The task is to find, among 15 crystals of four elements, a crystal whose maximum zone-centre phonon frequency without LO shift is 752.9 cm⁻¹ to within 20.0 cm⁻¹. Candidates are computed one by one with MACE-MPA-0 in MACE 0.3.16. Earlier calculations give the following values of volume per atom for the candidates.

\begin{tabular}{lrr}
\hline
candidate & structure & volume per atom (Å³) \\
\hline
CaZrIr6Si4 & P6/mmm & 16.089 \\
Hg4Te2SeS & P2/m & 26.422 \\
Al3SbAsP & Cm & 24.157 \\
Ba2TaRuO6 & Fm-3m & 13.830 \\
BaTi2SnO6 & P4/mmm & 12.752 \\
TiTaCo5Ru & Pmm2 & 12.403 \\
ScAl3Cu2O8 & R-3m & 10.291 \\
Sr2ZrPbO6 & P4/m & 14.893 \\
MgV4Mn3O12 & Im-3 & 10.485 \\
MgHfB2O6 & R-3 & 10.067 \\
Ge3PbTeSe3 & P4/mmm & 26.021 \\
AlInBiAs & P3m1 & 30.830 \\
AlGaBi2O6 & R3 & 12.103 \\
TiRuSb2O6 & C2/m & 13.059 \\
ZrTiGe2O6 & P4/mmm & 13.359 \\
\hline
\end{tabular}

The choice is guided by what earlier results show for crystals of four elements, namely that a larger volume per atom mostly comes with a lower maximum zone-centre phonon frequency without LO shift.

1. We calculate CaZrIr6Si4 first and obtain 457.1 cm⁻¹.
2. Since this falls short, we choose a candidate with a smaller volume per atom, namely MgHfB2O6 (10.067 Å³). Its result is 1189.0 cm⁻¹.
3. A straight line through the last two results puts the target at a volume per atom of about 13.655 Å³. Of the candidates left, Ba2TaRuO6 comes nearest (13.830 Å³), and it gives 721.3 cm⁻¹.
4. A linear estimate based on the last two results suggests a volume per atom of about 13.576 Å³. We therefore calculate ZrTiGe2O6, whose volume per atom of 13.359 Å³ is the nearest remaining, and find 747.2 cm⁻¹.

This is the crystal we were looking for, and the search ends here.